Consider TiNb3O8 (Immm). Calculations with CHGNet 0.3.0 in the chgnet package are used to find the biaxial strain in the (001) plane at which its volume per atom equals 11.56 Å³, to within 0.02 Å³. Runs are available only at -3, -2, -1 and 0 %, and no intermediate settings may be used.

Starting at 0 %, we find 11.87 Å³. At this stage the value is too high. It is known that stretching a crystal usually gives it more volume, and so the setting −1 % should bring the value closer to the target. The run gives 11.72 Å³.

The straight line through the two latest runs meets the target at about −2.1 %. Taking the nearest available setting, −2 %, we find 11.57 Å³. Since this is close enough to the target of 11.56 Å³, no further runs are needed.

The table below lists all the runs described above, in the order in which they were made.

```
strain (%)  volume per atom (Å³)
0                          11.87
−1                         11.72
−2                         11.57
```